I want to know at what pressure the mean nearest-neighbour distance of ZrTiSe4 (P-4m2) comes to 2.613 Å, within 0.001 Å, and I determine this from PBE+D3(BJ) calculations run in the unnamed code. I can run the calculation at 0, 0.5, 1 and 2 GPa and at no other setting.

Starting point: 2 GPa, with a result of 2.604 Å.

Status: the value is too low. From physics, pressure usually brings the atoms closer together. I therefore ran 1 GPa next, which returned 2.610 Å.

The straight line through the last two results meets the target at about 0.50 GPa. At 0.5 GPa, the closest setting, the result is 2.613 Å.

This value is acceptable, and I stopped the search.